# Among crystals that contain oxygen: a crystal with a specified volume per atom

Calculations with PBEsol in Quantum ESPRESSO 7.5 are run on one candidate at a time to find which of 13 crystals that contain oxygen has a volume per atom of 10.34 Å³, within 0.40 Å³. The mean atomic mass of each candidate is already known and is listed below.

```
candidate,structure,mean atomic mass (u)
ScAl4GaIn2O12,P1,32.21
Ba2HfPbO6,P4/mmm,75.63
Sc3Ti2N3O4,I-4m2,28.05
RbAsO2,Pbcm,48.10
CsRb3O4,C2,56.66
Li4ZrTiSi2O10,P4mm,21.28
Mg2ZnCdO4,Pm,36.30
TiSn3O8,I-42m,44.33
LaScInBiO6,Pm,60.37
NaCuO2,Cmcm,29.63
InAsO4,I4_1/a,42.29
TiNbPb2O6,P4/mmm,65.12
AlGaFe4O8,F-43m,32.01
```

In crystals that contain oxygen, as earlier results show, a larger volume per atom mostly accompanies a higher mean atomic mass. The search uses this as a guide.

First comes LaScInBiO6. Its volume per atom is 14.61 Å³. The last result is too high, so a crystal with a lower mean atomic mass comes next: InAsO4, at 42.29 u. It gives 10.88 Å³. A straight line through the last two results puts the target at a mean atomic mass of about 39.67 u. Of those left, Mg2ZnCdO4 comes nearest (36.30 u) and gives 12.85 Å³. Contrary to the rule of thumb, the result for Mg2ZnCdO4 moves away from the target, so the mean atomic mass is only a rough guide. The search continues. As the value is above the target, Sc3Ti2N3O4 is chosen next for its lower mean atomic mass of 28.05 u. It yields 11.15 Å³. Drawing a straight line through the last two points gives a mean atomic mass of roughly 24.12 u. Nearest among the rest is Li4ZrTiSi2O10 (21.28 u), yielding 10.50 Å³. This crystal is the one sought, and the search ends.